## The band gap as a criterion for choosing among crystals that contain tantalum

Which of 8 crystals that contain tantalum has a band gap of 4.18 eV, within 0.10 eV? The band gap is calculated for one candidate at a time with DD-r2SCANH in VASP. A separate relaxation with r2SCAN supplied the crystal structures.

The candidates and their known mean atomic masses appear in the table.

```
candidate	structure	mean atomic mass (u)
TaAlPt	half-Heusler	134.34
Ta2O5	Pmmn	63.13
RbTaO3	cubic perovskite	62.88
TaAgO3	cubic perovskite	67.36
K2TaNbO6	Cm	44.80
TaInPt	half-Heusler	163.62
TaGaPt	half-Heusler	148.58
TaTlPt	half-Heusler	193.47
```

Among crystals that contain tantalum, a higher mean atomic mass has in earlier results mostly gone together with a smaller band gap. The search draws on this tendency.

The search starts with TaGaPt. The result is 1.48 eV.

The next candidate, RbTaO3, has a lower mean atomic mass of 62.88 u, since the last result was too low. It gives 3.97 eV.

Too low a result points to a crystal with a lower mean atomic mass. The choice is K2TaNbO6, with 44.80 u. It yields 4.20 eV.

This meets the target of 4.18 eV within the tolerance. The crystal sought has been found after three runs.